A search through crystals that contain nitrogen for a wanted value of effective hole mass

Problem: among 10 crystals that contain nitrogen, find one with an effective hole mass within 0.020 mₑ of 0.162 mₑ. Method: PBE, in CP2K, calculating one candidate after another. Before these calculations, the structures were relaxed with a different method, PBEsol.

The table below lists the minimum direct gap for each candidate, taken from earlier calculations.

```
candidate	structure	minimum direct gap (eV)
AlBN2	P3m1	5.05
GaInN2	P3m1	0.37
NaTiCuN2	P-4m2	1.44
Li4ScNbN4	P2/m	1.04
MgGeN2	Pna2_1	2.86
B3P2N	Imm2	1.07
CsTiCuN2	P-4m2	1.08
YSc2InN4	Cm	0.77
Y2ScInN4	R-3m	1.48
Hf2SiN4	Imma	1.45
```

We can be guided by a trend seen before in crystals that contain nitrogen: those with a larger minimum direct gap mostly have a larger effective hole mass.

The first candidate is CsTiCuN2, and its effective hole mass comes out as 0.845 mₑ. We are above the target, so we move to GaInN2, with a smaller minimum direct gap of 0.37 eV. Its result is 0.163 mₑ. This is the crystal we were looking for, so the search ends after two runs.